At what biaxial strain in the (001) plane does the minimum direct gap of CaS (rock salt) come to 5.37 eV (within 0.01 eV)? To find out, we ran GLLB-SC calculations in GPAW. All geometries were relaxed with PBEsol beforehand. Only a fixed set of settings is available for runs, namely 0, +0.8, +1.6 and +2.4 %.

Starting at +1.6 %, we get 5.40 eV.

The value is too high, but one run does not show the direction. We try +2.4 % next and get 5.43 eV.

From a straight line through the last two points, the target should be at roughly +0.80 %. At +0.8 %, the nearest setting, we get 5.37 eV.

That lands within the tolerance, so we are done after three runs.